Using MACE-MPA-0 in MACE, candidates from 10 crystals of space group P4/mmm are calculated one after the other until one has a longitudinal speed of sound within 0.090 km/s of 8.884 km/s. Previous calculations give these mean nearest-neighbour distances for the candidates.

| candidate | mean nearest-neighbour distance (Å) |
|---|---|
| EuZrSO2 | 2.36 |
| Ta3Cr5 | 2.60 |
| InNi6Sn | 2.63 |
| BaSrHfSnO6 | 2.24 |
| Ba2GeSnO6 | 2.16 |
| AgRh3 | 2.69 |
| MgZrAl2O6 | 1.97 |
| AlInSe2 | 2.86 |
| Mg2ZrHfO6 | 2.17 |
| HfMoSi4 | 2.60 |

Previous data on crystals of space group P4/mmm link a larger mean nearest-neighbour distance to a lower longitudinal speed of sound in most cases, and that steers which candidate comes next.

1. First candidate: AgRh3, with a longitudinal speed of sound of 4.849 km/s.
2. The result lies below the target, so the search moves to a smaller mean nearest-neighbour distance. MgZrAl2O6, at 1.97 Å, gives 8.863 km/s.

Found it. This crystal meets the tolerance after two runs.